# The formation energy of crystals of space group I-42d: a targeted search

This page records a search among 10 crystals of space group I-42d for a formation energy of −2.5039 eV/atom (tolerance 0.0400 eV/atom). Each candidate was calculated individually with r2SCAN as implemented in the unnamed plane-wave code. The mean atomic mass is available for all candidates and is tabulated here.

| candidate | mean atomic mass (u) |
|---|---|
| InAgSe2 | 95.16 |
| LiAlSe2 | 47.97 |
| Mg2GeO4 | 26.46 |
| GeSnP2 | 63.32 |
| GaAgSe2 | 83.88 |
| AlAgSe2 | 73.20 |
| CdSnP2 | 73.27 |
| TlAgSe2 | 117.55 |
| Al2GeSe | 51.39 |
| Zn2SeS | 60.45 |

Earlier results for crystals of space group I-42d show that those with a higher mean atomic mass mostly have a higher formation energy. This tendency guides the choice of the next candidate.

1. For GaAgSe2, the first candidate, the calculated formation energy is −0.5423 eV/atom.
2. As the result exceeds the target, the search moves to a lower mean atomic mass. The next candidate, Mg2GeO4 (26.46 u), yields −2.4972 eV/atom.

Since the value is within the tolerance, this crystal is identified as the one sought, and no further candidates need to be examined.